# Finding a crystal with a given minimum direct gap among crystals of three elements

The candidates are 10 crystals of three elements. The goal is a minimum direct gap of 2.026 eV, within 0.200 eV. We calculate the minimum direct gap of one candidate after another, with vdW-DF-cx in SIESTA. Earlier calculations provide the formation energy. The table shows it for each candidate.

```
candidate	structure	formation energy (eV/atom)
CuAgBr2	P-4m2	-0.36
CaSiF6	Fm-3m	-3.48
Rb3TaO8	I-42m	-1.69
K4HgP2	R-3m	-0.49
Cu3AgO2	R-3m	-0.35
Ca4Bi2O	I4/mmm	-1.71
HfPtSi	half-Heusler	-1.00
Ba2Cl2O	Ibam	-2.98
AlInO3	R-3c	-2.52
CaSnF6	Fm-3m	-3.05
```

Earlier results for crystals of three elements help here. In these, the minimum direct gap is mostly smaller when the formation energy is higher.

The first candidate is CaSiF6. Its minimum direct gap comes out as 7.417 eV. Too high. Next is K4HgP2, whose formation energy is higher (-0.49 eV/atom). The result is 1.217 eV. Linear estimate for the formation energy: about -0.88 eV/atom. Nearest remaining candidate: HfPtSi, with -1.00 eV/atom. Result: 2.113 eV. So this is the crystal we wanted. It meets 2.026 eV.